The task is to find which of 10 crystals of four elements has an effective hole mass of 1.9 mₑ, within 0.1 mₑ. The effective hole mass is calculated for one candidate at a time with PBE in GPAW.

Values of band gap for each candidate, from earlier calculations, are listed below.

```
candidate,structure,band gap (eV)
YAl3PN3,Cm,1.23
LuScB2O6,R-3,4.39
ZnPdPb2O6,R3,0.35
TiGe2SnO6,R3m,1.45
Ca4TeCI2,C2/m,0.92
AlGaCO,P6_3mc,0.66
GaIn2AsP2,Imm2,0.34
Zn8Te5Se2S,Pm,0.56
LuYV2O8,I-4,2.56
Mg3Cd3Te5S,P31m,1.28
```

Among crystals of four elements, a larger band gap has mostly been found together with a larger effective hole mass in earlier results. This trend is used to select candidates. The first candidate is AlGaCO. Its effective hole mass comes out as 0.5 mₑ. Since the value is below the target, LuYV2O8 is chosen next for its larger band gap of 2.56 eV. It yields 2.2 mₑ. Since the value is above the target, TiGe2SnO6 is chosen next for its smaller band gap of 1.45 eV. It yields 2.2 mₑ. The result exceeds the target. The next candidate has a smaller band gap: Ca4TeCI2 (0.92 eV), which gives 1.9 mₑ. This is the required crystal. The search is complete after four runs.